**Finding the biaxial strain in the (001) plane at which W2Mo2SeS7 (Pm) reaches a target effective hole mass**

Calculations with vdW-DF2 in SIESTA 5.4.2 are used to determine the biaxial strain in the (001) plane at which the effective hole mass of W2Mo2SeS7 (Pm) equals 0.81 mₑ, within a tolerance of 0.01 mₑ. Structural relaxation was carried out beforehand, with r2SCAN+D3(BJ). Only the settings -2.4, -1.6, -0.8 and 0 % can be used in the calculations.

At −1.6 %, the calculation yields 0.85 mₑ. The result exceeds the target. With only one run, the direction is not yet known, so −2.4 % is tried next, giving 0.91 mₑ.

According to a straight line through the last two points, the target lies at roughly −1.07 %. At −0.8 %, the nearest available setting, the value is 0.81 mₑ. With 0.81 mₑ at −0.8 %, the target is met.